To find a band gap of 3.877 eV, within 0.200 eV, among 8 crystals that contain germanium, I ran PBE0 calculations in VASP 6.6.1 for one candidate after another. Structural relaxation was carried out separately, with PBE, prior to these calculations.

Below, the candidates are listed with their mean atomic mass, known in advance.

```
candidate       structure  mean atomic mass (u)
GeSnO4               P2_1                 42.56
Hf2PdPtSiGe          Pmm2                126.53
SiGe5N8               I-4                 35.95
Cs2GePbI6            P4/m                130.71
LiNbGeO5             Pnma                 31.56
Ge2SnN4            P2_1/m                 45.71
Si3Ge7                R3m                 59.27
Li2Ga2SiGe3O12         P1                 29.56
```

Earlier results for crystals that contain germanium show that those with a higher mean atomic mass mostly have a smaller band gap, and this is used to guide the choice of candidates. The calculation for Li2Ga2SiGe3O12, the first candidate, gives 5.663 eV. That is too high, so the next candidate should have a higher mean atomic mass: Si3Ge7, at 59.27 u. It gave 1.531 eV. Draw a straight line through the last two points. It reaches the target at a mean atomic mass of roughly 42.40 u. GeSnO4, at 42.56 u, is the closest match left. It gives 4.770 eV. A linear estimate from the last two results points to a mean atomic mass near 47.17 u. The closest remaining candidate is Ge2SnN4, at 45.71 u, which gives 2.998 eV. After four runs, the search has not found a suitable crystal. The results and the guiding rule place the wanted mean atomic mass between 42.56 u and 45.71 u, yet no candidate left to try lies in that interval. The nearest value came from Ge2SnN4, with 2.998 eV.